# The biaxial strain in the (110) plane at which BAs (zinc blende) attains a given volume per atom

The question is at which biaxial strain in the (110) plane the volume per atom of BAs (zinc blende) reaches 13.78 Å³, within 0.04 Å³. Calculations with HSE06 in VASP 6.6.1 answer it. Calculations are available only at -1, 0, +1 and +2 %.

Starting at +2 %, the result is 14.05 Å³.

The result is too high, and because stretching a crystal usually gives it more volume, the search moves to 0 %, where the value is 13.57 Å³.

A straight line through the last two runs reaches the target at about +0.9 %. The nearest available setting, +1 %, gives 13.81 Å³.

This falls within the tolerance, which concludes the search.